**Control of the mean nearest-neighbour distance of Na2La2Sb2O (Imm2) through the thickness of a film with (100) faces**

This section finds the thickness of a film with (100) faces that gives Na2La2Sb2O (Imm2) a mean nearest-neighbour distance of 2.7009 Å, within 0.0020 Å. All runs used PBE as implemented in VASP. Only 4.7, 7, 9.4 and 11.7 Å are available as settings for the runs.

Starting at 7 Å, we obtain 2.6773 Å. This is too low. To find the direction, we made a second run at 9.4 Å, which gives 2.6870 Å. The value moved toward the target but did not reach it. The next run, at 11.7 Å, gives 2.7021 Å. This is within the tolerance, and the search ends.